We searched for the biaxial strain in the (0001) plane at which the band gap of AlBN2 (P3m1) equals 2.934 eV to within 0.050 eV. All runs used LDA as implemented in SIESTA. Before these calculations, the structures were relaxed with r2SCAN, which is a different method. No setting other than -3, -1.5, 0, +1.5 and +3 % is accessible to the calculations.

The starting point was 0 %, which gave 3.601 eV. Since one run alone gives no direction and the value was too high, a second run followed at -1.5 %. It yielded 3.317 eV. A linear estimate from the last two runs places the target near -3.5 %. We used the nearest available setting, -3 %, and obtained 2.907 eV. This meets the tolerance. In total, the search required three runs.